The aim is to find the biaxial strain in the (100) plane at which Fe3Co2Ni (P4/mmm) has an in-plane stress of 1.43 GPa, to within 0.20 GPa. The runs use MACE-MPA-0 in MACE 0.3.16. We can only run the calculations at -1, -0.5, +0.5 and +1 %.

Run one is at −1 %. It gives −1.57 GPa. So far the result is too low. We know that more stretching needs more tensile stress, so the next run uses +0.5 %. It gives 0.91 GPa. From the last two runs, a linear estimate points to +0.81 %. Rounding to the nearest available setting, we run at +1 % and obtain 1.88 GPa. No setting meets the tolerance. The target 1.43 GPa falls between +0.5 % and +1 %, two neighbouring settings, and the closer of the two is +1 % at 1.88 GPa. Interpolating linearly between them gives about +0.77 %.